# Which of the crystals of space group R3m that contain phosphorus meets the volume per atom requirement

The goal is a volume per atom of 14.558 Å³, within 0.500 Å³, and the candidates are 8 crystals of space group R3m that contain phosphorus. Calculations with r2SCAN in VASP are done for one candidate at a time. Below is a table of the candidates and their known mean atomic mass.

| candidate | mean atomic mass (u) |
|---|---|
| GaBAsP | 47 |
| In2SbP | 96 |
| Al2SbP | 52 |
| AlGaIn2P4 | 56 |
| Y2MgP2Br2 | 61 |
| B2SbP | 44 |
| AlIn4As3P2 | 77 |
| Ga2SbP | 73 |

For crystals of space group R3m that contain phosphorus, earlier results indicate that the volume per atom is mostly larger where the mean atomic mass is higher. The choice of candidates follows this trend. Starting with AlIn4As3P2, the calculated volume per atom is 26.201 Å³. Since the value is too high, the next choice is B2SbP, with a lower mean atomic mass of 44 u. The result is 14.833 Å³. The result lies within the tolerance, which makes this the crystal the search set out to find.